The pressure at which Zr2TiVS8 (P-3m1) attains a lattice parameter a of 3.495 Å, within 0.003 Å, is sought through calculations with r2SCAN+D3(BJ) in VASP. Values exist only at 0, 1, 2 and 4 GPa, with no intermediate settings.

At 0 GPa the result is 3.522 Å. It is known that pressure usually shortens the lattice parameters. As the value obtained so far is too high, 1 GPa is chosen next and yields 3.507 Å.

By a straight line through the two latest runs, the target lies at about 1.8 GPa, so 2 GPa is next, giving 3.493 Å. The target of 3.495 Å is thus met within the tolerance.